Calculations with PBEsol in GPAW are used to find at which pressure the lattice thermal conductivity at 300 K of AlAs (zinc blende) comes to 73.36 W/(m K), within 0.05 W/(m K). Only the settings 0, 0.5, 1, 1.5 and 2 GPa can be used.

The first run, at 1.5 GPa, gives 73.50 W/(m K). The result exceeds the target. With one point the direction is unknown, so we try 2 GPa, which gives 73.65 W/(m K). A straight line through the last two runs reaches the target at about 1.03 GPa. The nearest available setting is 1 GPa. It gives 73.48 W/(m K). From a straight line through the last two points, the target lies at about 0.29 GPa. The run at 0.5 GPa gives 73.34 W/(m K). The result meets the target of 73.36 W/(m K) within the tolerance. The search ends after four runs.

The full list of runs is given below, in run order.

```json
[
  {"pressure (GPa)": 1.5, "lattice thermal conductivity at 300 K (W/(m K))": 73.50},
  {"pressure (GPa)": 2, "lattice thermal conductivity at 300 K (W/(m K))": 73.65},
  {"pressure (GPa)": 1, "lattice thermal conductivity at 300 K (W/(m K))": 73.48},
  {"pressure (GPa)": 0.5, "lattice thermal conductivity at 300 K (W/(m K))": 73.34}
]
```